Finding the biaxial strain in the (0001) plane that gives TiSe2 (CdI2 type) the wanted volume per atom

So, for TiSe2 (CdI2 type), we're looking for the biaxial strain in the (0001) plane where the volume per atom comes out at 21.724 Å³, within 0.060 Å³. Each run is a rev-vdW-DF2 calculation in VASP. Here the choice is fixed in advance: a run is possible at -2, -1, 0, +1 and +2 % and at no other setting.

First we try 0 %, which gives 21.397 Å³.

We are too low at this point. The physics helps here: stretching a crystal usually gives it more volume. So we move to +1 %, and that gives 21.714 Å³. That is within the tolerance, so we stop.